The question here is which pressure brings the density of AlRu (CsCl type) to 8.23 g/cm³ within 0.01 g/cm³, and we address it with SCAN in VASP 6.6.1. Runs were possible at 0, 2, 4 and 6 GPa and at no other settings, which limits the question to these points.

A first calculation at 0 GPa gives 8.16 g/cm³. The value so far was too low. Because pressure raises the density, the next run used 4 GPa, which gave 8.30 g/cm³. From the last two runs, a linear estimate puts the target at roughly 2.0 GPa. At 2 GPa, the closest setting available, the result is 8.23 g/cm³. The result falls within the tolerance, which ends the search after three runs.